Target: a volume per atom of 11.4 Å³ ± 0.1 Å³ for YOF (R-3m), by adjusting the pressure. Calculations: PBE, the unnamed code. Settings available for runs: 0, 0.9, 2.1, 4.5, 9, 15, 22.5 and 30 GPa. Intermediate values are not covered.

The first run, at 0 GPa, gives 13.4 Å³. The value so far is too high. Since pressure lowers the volume per atom, the next setting is 0.9 GPa, which gives 13.3 Å³. From a linear estimate the target lies at about 18.00 GPa. Running at the nearest setting, 15 GPa, yields 12.2 Å³. A straight line through the two latest runs hits the target near 25.25 GPa, so the next run is at 22.5 GPa. It gives 11.8 Å³. A straight line through the last two runs reaches the target at about 30.00 GPa. The nearest available setting is 30 GPa, which gives 11.4 Å³. This meets the target of 11.4 Å³ within tolerance, and the search ends after five runs in total.

All runs from this page are collected below in the order they were carried out.

\begin{tabular}{lr}
\hline
pressure (GPa) & volume per atom (Å³) \\
\hline
0 & 13.4 \\
0.9 & 13.3 \\
15 & 12.2 \\
22.5 & 11.8 \\
30 & 11.4 \\
\hline
\end{tabular}